## Search over share of Ti replaced by Zr for a prescribed distance to the site's neighbours of Ti2CuAu (P4mm)

This section describes a search for the share of Ti replaced by Zr that brings the distance to the site's neighbours of Ti2CuAu (P4mm) to 2.911 Å, within 0.004 Å. All runs use MACE-MPA-0 in MACE 0.3.16. Calculations are available only at the following settings: 0, 6.25, 12.5 and 25 %.

Starting at 6.25 %, the value obtained is 2.958 Å. The value exceeds the target, but one run alone does not indicate the direction of change. A second calculation at 0 % gives 2.909 Å. This is sufficiently close to 2.911 Å, and the search concludes at this point.